The question addressed here is which biaxial strain in the (110) plane brings the band gap of CsBr (CsCl type) to 4.442 eV, to within 0.006 eV, and it is answered by a series of PBEsol calculations with VASP 6.6.1. Only the settings -2.4, -1.2, 0, +1.2 and +2.4 % are admissible in the runs, which means that the search proceeds over these values alone.

At -1.2 %, the starting point of the search, the result is 4.455 eV. The result lies above the target. One run alone does not reveal the direction in which to move, so we try 0 % next and obtain 4.425 eV. Since -1.2 % and 0 % are adjacent settings whose results bracket the target of 4.442 eV, and neither result falls within the tolerance, the search closes without success. The best available choice is -1.2 %, at 4.455 eV, and the straight line joining the two results meets the target at about -0.7 %.